Screening of crystals of four elements for a prescribed formation energy

Among 14 crystals of four elements, a crystal with a formation energy of -0.99 eV/atom (tolerance 0.10 eV/atom) is sought. Each candidate is calculated separately with PBE in VASP 6.6.1. The volume per atom of each candidate, known from earlier calculations, is listed below.

```
candidate               volume per atom (Å³)
TiCu2PbO4 (I-4m2)                       13.2
NdIn2Tl2Ni4 (P6_3/mmc)                  19.0
NaLaZr2O6 (Cmmm)                        13.9
TaW4Si9Ge (I4mm)                        14.1
Sc2TaAsN4 (P-6m2)                       11.4
Ga8Sb3As3P2 (P3m1)                      25.3
Co2PbCO (Fmmm)                          15.5
HfTi2GeO8 (Cm)                          12.2
LaYMnO4 (I4mm)                          13.1
MgMn3Ni8Sn4 (Pm-3m)                     14.1
SmY2CrCo (Pnnm)                         24.2
Au2BiSbS4 (Cc)                          33.9
GaB2Sb2As (P3m1)                        20.3
Ta2NbVO10 (Amm2)                        16.8
```

For crystals of four elements, earlier results indicate that volume per atom and formation energy mostly rise together: a larger volume per atom goes with a higher formation energy. This relation is used to select candidates. For MgMn3Ni8Sn4, the first crystal calculated, the formation energy comes out as -0.20 eV/atom. The value is too high. Sc2TaAsN4, with its smaller volume per atom of 11.4 Å³, is calculated next and yields -0.97 eV/atom. This is the crystal that was looked for. No further candidates are examined.